## Finding the biaxial strain in the (0001) plane that gives SiC (R3m) a wanted minimum direct gap

We want the minimum direct gap of SiC (R3m) to be 3.10 eV, within 0.01 eV, and vary the biaxial strain in the (0001) plane to get there. The calculations use LDA in CP2K 2026.2. All structures used here come from an earlier relaxation with r2SCAN. The calculations are limited to 0, +1, +2 and +3 %, and no other settings are possible.

Run 1 is at 0 %. It gives 3.22 eV. Next run: +2 %, which gives 3.15 eV. It was chosen because the first run used a setting at one end of the range and gave too high a value, so all remaining candidates lie on one side. A straight line through the last two runs reaches the target at about +3.4 %. The nearest available setting is +3 %, which gives 3.10 eV. This is within the tolerance, so the search stops here.